The formation energy across crystals that contain indium and how to locate a target value

Which of these 16 crystals that contain indium has a formation energy of −0.5930 eV/atom, within 0.0200 eV/atom? We calculate the formation energy with PET-OMat-S+D3(BJ) in UPET, one candidate at a time. Earlier calculations provide the volume per atom for all candidates, listed here.

| candidate | structure | volume per atom (Å³) |
|---|---|---|
| AlGaInAs3 | Cm | 24.6 |
| Al3In2B3N8 | Pm | 9.7 |
| Ti2InNi2P | R3m | 15.1 |
| InBiSb6Te12 | Pm | 31.8 |
| Ga2InP3 | P3m1 | 21.9 |
| Al3In3Bi3AsP2 | Cm | 29.2 |
| CuInS2 | I-42d | 20.9 |
| InSb3Te4Se2 | Pm | 29.2 |
| GaInSbAs | R3m | 28.7 |
| CuInS2 | P3m1 | 20.9 |
| InSe | C2/m | 25.3 |
| In3AsP2 | Pmm2 | 26.5 |
| Sr3InN3 | P6_3/m | 20.3 |
| AlGa4In3Se8 | P3m1 | 26.2 |
| Al3In2AsP4 | R3m | 22.7 |
| In3AsP2 | Cm | 26.5 |

For crystals that contain indium, earlier results give a useful rule: the volume per atom and the formation energy mostly rise together, so a larger volume per atom points to a higher formation energy. We let this guide the search.

For CuInS2 (P3m1), our first candidate, the calculation gives −0.4798 eV/atom. That is too high, so we turn to a crystal with a smaller volume per atom: Sr3InN3, with 20.3 Å³. It gives −0.5963 eV/atom. So this crystal fits the target within the tolerance, and we stop here.